We determine, through calculations with PBE+D3(BJ) in VASP 6.6.1, the pressure at which the density of ZrCl4 (P2/c) equals 3.16 g/cm³ within 0.04 g/cm³. Because the runs could be performed only at 0, 2, 4 and 8 GPa, the search for the wanted value is restricted to these settings.

We begin at 0 GPa, which yields 2.81 g/cm³. The value so far was too low. Because pressure raises the density, the next run used 2 GPa, which gave 3.14 g/cm³. The search ends at 2 GPa, where the result of 3.14 g/cm³ meets the target of 3.16 g/cm³, after two runs.